The aim of this numerical experiment is to find, among 11 crystals of space group P-3m1, one whose maximum zone-centre phonon frequency without LO shift is 639.3 cm⁻¹ within 20.0 cm⁻¹. The maximum zone-centre phonon frequency without LO shift is calculated with r2SCAN+rVV10 in the unnamed plane-wave code, one candidate at a time.

Earlier calculations provide the volume per atom for every candidate, and these values are collected in the table below.

| candidate | volume per atom (Å³) |
|---|---|
| TiAlMoC | 13.40 |
| Pb2Bi2Te5 | 35.22 |
| TiSnS4 | 21.28 |
| Ga2CCl2 | 15.84 |
| W2SeS3 | 18.73 |
| GeBi4Te7 | 33.47 |
| Ca2Bi2Te5 | 35.16 |
| NbPt3S8 | 19.62 |
| Sr2Bi2Te5 | 36.91 |
| Ba2Bi2Te5 | 38.91 |
| Mg2Bi2Te5 | 34.63 |

In earlier results for crystals of space group P-3m1, those with a larger volume per atom have mostly shown a lower maximum zone-centre phonon frequency without LO shift, and the selection of candidates relies on this.

1. We begin with NbPt3S8, and the calculation gives 348.7 cm⁻¹.
2. This is too low, so the next candidate should have a smaller volume per atom. We choose TiAlMoC, whose volume per atom is 13.40 Å³, and obtain 652.6 cm⁻¹.

This lies within the tolerance around the target of 639.3 cm⁻¹, so this crystal is the one sought, found after two runs.